Sought: the biaxial strain in the (100) plane that gives ZrGe3O8 (C222) a mean nearest-neighbour distance of 1.9538 Å ± 0.0007 Å. Method: PBE. Program: SIESTA. Calculations are available only at -3, -2, -1 and 0 %.

At −1 %, the calculation yields 1.9492 Å.

The result is too low. The next setting, 0 %, was taken on the side indicated by the fact that stretching a crystal usually moves its atoms apart. It gave 1.9534 Å.

This meets the target within the tolerance. No further runs were made.